Calculations with LAK in VASP 6.6.1 are used to find out at which pressure the lattice parameter c of SnO2 (rutile) equals 3.2020 Å, to within 0.0020 Å. Only the settings 0, 4, 8 and 12 GPa can be computed.

The search starts at 0 GPa, where the result is 3.2131 Å. A result that is too high can be corrected with a known relation, namely that pressure usually shortens the lattice parameters. Following it, the search continues at 8 GPa, which gives 3.1915 Å. A linear estimate from the last two results places the target near 4.1 GPa. The next run is therefore at 4 GPa, the closest setting available, and it gives 3.2020 Å. That is close enough to the target of 3.2020 Å, and the search stops after three runs.